For Mg3ZnO4 (R-3m), we seek the share of Zn replaced by Cd at which the density comes to 4.9 g/cm³ within 0.1 g/cm³, using MACE-MPA-0 calculations in MACE 0.3.16. Calculations are available only at 0, 33.3, 66.7 and 100 %, so the answer must be chosen from these settings.

The search begins at 66.7 % with a value of 4.7 g/cm³. The result lies below the target, but one run cannot tell which way the setting should move. A run at 33.3 % gives 4.5 g/cm³. With the previous step leading away from the target, a run on the opposite side at 100 % gives 4.9 g/cm³. This meets the target: at 100 %, the value is 4.9 g/cm³, found after three runs.

All runs discussed so far are collected in the following table in chronological order.

```
share replaced (%),density (g/cm³)
66.7,4.7
33.3,4.5
100,4.9
```